Tuning the density of Al12NiAgRh2 (I4/mmm) by pressure

Target: a density of 4.89 g/cm³ for Al12NiAgRh2 (I4/mmm), within 0.02 g/cm³. Setting varied: pressure. Method: PBEsol in VASP 6.6.1. Only the settings 0, 2, 4, 6 and 8 GPa can be used here, so any value in between has to be judged from these runs.

At 0 GPa, the result is 4.82 g/cm³.

At this point the result is too low. It is known that pressure raises the density. Following that, the next run uses 2 GPa, and the value there is 4.90 g/cm³.

That result is close enough to the target, and the search ends.

Exactly 4.89 g/cm³ corresponds, by interpolation between the runs, to about 1.75 GPa.